**Tuning the volume per atom of Ti2N (rutile) by biaxial strain in the (001) plane**

The question here is the biaxial strain in the (001) plane at which the volume per atom of Ti2N (rutile) comes to 11.963 Å³, within 0.030 Å³. It is answered by calculations with MACE-MPA-0 in MACE 0.3.16. Calculations can be done at -2.4, -1.6, -0.8 and 0 % and at no other setting.

At 0 %, the first run gives 12.309 Å³. It is known that stretching a crystal usually gives it more volume. With the current value too high, the search continues at -0.8 %, which yields 12.172 Å³. The direction was right, but the step was too short. A run further on, at -2.4 %, gives 11.908 Å³. The target lies between the results at -2.4 % and -0.8 %, so the next run is at -1.6 %, between them. It gives 12.038 Å³. No available setting meets the target. The target of 11.963 Å³ falls between the results of the neighbours -2.4 % and -1.6 %, neither of which is close enough, and the nearer one is -2.4 % at 11.908 Å³. Linear interpolation places the target at about -2.06 %.

The following table gives each of these runs in order of execution.

| strain (%) | volume per atom (Å³) |
|---|---|
| 0 | 12.309 |
| -0.8 | 12.172 |
| -2.4 | 11.908 |
| -1.6 | 12.038 |